### Finding the biaxial strain in the (001) plane that gives Ti2SiGe (C2/m) the wanted density

At which biaxial strain in the (001) plane does the density of Ti2SiGe (C2/m) reach 5.534 g/cm³, within 0.010 g/cm³? I answer this question with PBEsol calculations in GPAW. For this question, I am limited to -1, 0, +1 and +2 %.

My first run is at +1 %. The result is 5.414 g/cm³. My result is too low at this point. Since stretching a crystal usually lowers its density, the next setting should be -1 %. It gives 5.540 g/cm³. The result is close enough to the target, so I end the search after two runs.